Task: which of 13 films that contain tungsten has a density of states near the Fermi level of 0.64 states/eV per atom, within 0.03 states/eV per atom? We calculate the density of states near the Fermi level with PBEsol in the unnamed plane-wave code, one candidate at a time.

For each candidate, the mean nearest-neighbour distance is known from earlier work. Here are the values.

| candidate | crystal structure | film | mean nearest-neighbour distance (Å) |
|---|---|---|---|
| VCo2WSi2(010) | Pmc2_1 | 6.8 Å | 2.316 |
| RuW(11-20) | R-3m | 4.1 Å | 2.500 |
| W6Mo(110) | C2/m | 4.3 Å | 2.493 |
| W2CO(11-20) | P3m1 | 5.9 Å | 1.962 |
| Nb4WMo5(110) | P4/mmm | 6.8 Å | 2.700 |
| W4Mo(010) | Fmmm | 6.7 Å | 2.664 |
| TaWN2(010) | Cm | 4.5 Å | 1.965 |
| VWN2(100) | Imm2 | 9.8 Å | 2.052 |
| WSiC2(11-20) | R3m | 7.7 Å | 1.887 |
| PdPtW(100) | Imm2 | 5.5 Å | 2.553 |
| TaW(010) | P2/m | 15.9 Å | 2.716 |
| WSiGe(100) | I4mm | 6.5 Å | 2.574 |
| Ti2Ta5W5Mo3(100) | – | 8 Å, Ti at the surface | 2.614 |

Earlier results for films that contain tungsten show a pattern. Those with a larger mean nearest-neighbour distance mostly have a higher density of states near the Fermi level. This guides our choice. The first candidate is PdPtW(100). The calculation gives 0.53 states/eV per atom. The result is too low, so we go to a larger mean nearest-neighbour distance. The next candidate is W4Mo(010) (mean nearest-neighbour distance 2.664 Å). We get 0.92 states/eV per atom. The linear estimate for the mean nearest-neighbour distance is about 2.584 Å. No crystal left matches it exactly. WSiGe(100) comes closest with 2.574 Å and gives 0.74 states/eV per atom. Result of the search: none. The wanted crystal should have a mean nearest-neighbour distance above 2.553 Å and below 2.574 Å. This follows from the search rule and the results so far. But no candidate we have not yet tried is in that range. The closest we got was 0.74 states/eV per atom, for WSiGe(100).